### Finding the pressure that gives Y2C (R-3m) a chosen lattice parameter c

We want the lattice parameter c of Y2C (R-3m) to come to 17.871 Å, give or take 0.030 Å, by changing the pressure. Each run is a calculation with PBEsol in VASP 6.6.1. Only the following settings are available for runs: 0, 1.5, 3, 4.5 and 6 GPa.

The first run, at 0 GPa, gives 18.257 Å. Here pressure usually shortens the lattice parameters. With the value so far too high, that places the next run at 1.5 GPa, and the result there is 18.054 Å. A straight line through the last two runs reaches the target at about 2.9 GPa. The nearest available setting is 3 GPa, which gives 17.878 Å. The value falls within the tolerance, so no further runs are needed. In all, the search took three runs.